**The pressure that gives MnB (Pnma) a chosen density**

For MnB (Pnma), the aim is to locate the pressure at which the density equals 6.652 g/cm³ within 0.007 g/cm³. The runs below were done with PET-OMat-S in UPET 0.3.1. For this question the available runs cover 0, 1.5, 3 and 4.5 GPa only.

A first calculation at 0 GPa returns 6.514 g/cm³. Given that pressure raises the density, a result that is too low calls for a move toward 3 GPa. The run there gives 6.604 g/cm³.

By a linear estimate from the last two runs, the target should lie near 4.6 GPa. Using the closest available setting, 4.5 GPa, gives 6.649 g/cm³. This meets the target of 6.652 g/cm³ within the tolerance, and the search is complete.